Calculations with SCC-DFTB+LJ in DFTB+ were used to determine the thickness of a hydrogen-capped film with (111) faces at which the band gap of C (diamond) reaches 7.285 eV, within 0.030 eV. No settings other than 6.2, 10.3, 14.4 and 18.6 Å were considered in the calculations.

The first run, at 6.2 Å, gives 7.707 eV. The extreme setting used first gave too high a value. Consequently, only the settings on one side were left to be tried, and the run with 10.3 Å followed, yielding 7.276 eV. The deviation from the target is within the tolerance. The search was therefore closed.